Strain along [1-100] under uniaxial stress required for a given uniaxial stress in GaSe (R3m)

Task: find the strain along [1-100] under uniaxial stress at which GaSe (R3m) has a uniaxial stress of -0.65 GPa (tolerance 0.10 GPa). Calculations are run with SevenNet-l3i5+D3(BJ) in SevenNet. The available settings are limited to -2, -1, +1 and +2 %.

At +2 %, 1.33 GPa is obtained. Result so far: too high. It is known that more stretching needs more tensile stress. Accordingly, +1 % was run next and gave 0.67 GPa.

The linear estimate is about -1.0 %. Nearest setting: -1 %. Result: -0.68 GPa. The value is within the tolerance, and the search was stopped here, after three runs.

A record of all runs, in chronological order, is given below.

```
strain (%)	uniaxial stress (GPa)
2	1.33
1	0.67
-1	-0.68
```